From a set of 9 films with (10-10) faces, a crystal with an ionisation energy of 5.153 eV, within 0.070 eV, is to be found by successive PBEsol calculations with GPAW with local orbitals. The band gap of each candidate, as known from earlier calculations, is listed in the following table.

```
candidate        crystal structure              film  band gap (eV)
PtTe2(10-10)             CdI2 type             3.5 Å            0.4
Pb6SeS5(10-10)               P-3m1             3.6 Å            0.8
HgSe(10-10)               wurtzite             3.8 Å            1.0
Sn3Te2Se(10-10)              P-3m1             7.6 Å            0.4
CdSe(10-10)               wurtzite             7.5 Å            1.4
ZnO(10-10)                wurtzite             8.4 Å            1.0
BaCl2(10-10)                 P-62m             6.9 Å            5.2
SiC(10-10)                  P6_3mc  10.7 Å, H-capped            2.5
AgCl(10-10)               wurtzite            10.9 Å            1.5
```

For films with (10-10) faces, it is known from earlier results that the ionisation energy is mostly higher where the band gap is larger. This relation is applied when candidates are chosen.

The search begins with Sn3Te2Se(10-10), for which an ionisation energy of 4.732 eV is calculated.

The value falls short of the target, so a candidate with a larger band gap is chosen. For HgSe(10-10) (1.0 eV), 5.197 eV is obtained.

This crystal is therefore the one sought, and the search was ended after two runs.